Task: find the share of Zn replaced by Ni at which ZnPt (P4/mmm) has a lattice parameter c of 3.6180 Å (tolerance 0.0030 Å). Method: PBE, in VASP. Given: calculations can be carried out at 0, 33.3, 66.7 and 100 % and at no intermediate or further setting.

First run, at 33.3 %: 3.5731 Å. The result falls short of the target. To find the direction, a second run is made at 66.7 %, giving 3.6187 Å. That meets the target: 66.7 %, with 3.6187 Å, after two runs.